**Tuning the minimum direct gap of BN (P6_3/mmc) by strain along [1-100] under uniaxial stress**

At what strain along [1-100] under uniaxial stress does the minimum direct gap of BN (P6_3/mmc) equal 4.881 eV to within 0.008 eV? This is determined by HSE06@PBE calculations in GPAW 26.7.0. All calculations use structures previously relaxed with rev-vdW-DF2. Only the settings -3, -1.5, 0, +1.5 and +3 % can be computed.

Run 1: at 0 %, result 4.833 eV. Result below target, direction unknown. Second run at −3 %: 4.902 eV. The linear estimate based on the last two runs is −2.1 %. At −1.5 %, the nearest setting available, the result is 4.883 eV. With this result the target of 4.881 eV is reached within the tolerance, and the search stops.